At which biaxial strain in the (0001) plane does the volume per atom of Rb3Sb (P6_3/mmc) reach 45.625 Å³, within 0.200 Å³? This section answers the question with PBEsol calculations in VASP. You may choose only among -2.4, -1.2, 0, +1.2 and +2.4 %, since no other settings can be run.

A first calculation at 0 % yields 47.643 Å³. To correct a value that is too high, we use the fact that stretching a crystal usually gives it more volume. This leads to -1.2 %, and the run gives 46.675 Å³. A straight line through the last two runs reaches the target at about -2.5 %. The nearest available setting is -2.4 %, which gives 45.743 Å³. With this result close enough to 45.625 Å³, the search ends after three runs.